Among 13 crystals that contain aluminium, the aim was to find one with a band gap of 0.76 eV within 0.10 eV. The band gap was calculated for one candidate at a time with AM05 in SIESTA 5.4.2. The geometries used here were taken from earlier relaxations with PBE. The following table gives the mean atomic mass of each candidate, which was available beforehand.

| candidate | mean atomic mass (u) |
|---|---|
| Al3InP4 (P-43m) | 40 |
| ScAlBi2O6 (R3) | 59 |
| La2LuAl3O9 (Cmmm) | 45 |
| AlPd3Pb2 (R-3m) | 127 |
| Al2GaSb3 (Imm2) | 81 |
| AlAuPt10P2 (Pmmm) | 160 |
| AlGa4InN6 (Cm) | 42 |
| YAl2GaO6 (R32) | 31 |
| Al2GaBN4 (I-42m) | 24 |
| Sc3AlIn2N6 (P3m1) | 40 |
| ScAlInN3 (P3m1) | 38 |
| ScAlN2 (Pmn2_1) | 25 |
| TiAl2Co2W (Pm) | 67 |

Earlier results for crystals that contain aluminium had shown a tendency for those with a higher mean atomic mass to have a smaller band gap, and the search made use of this.

1. The initial candidate, AlAuPt10P2, gave a band gap of 0.00 eV.
2. The next candidate, Al2GaSb3, was chosen for its lower mean atomic mass of 81 u, because the previous value was too low. It gave 0.77 eV.

This crystal met the requirement, and the search ended after two runs.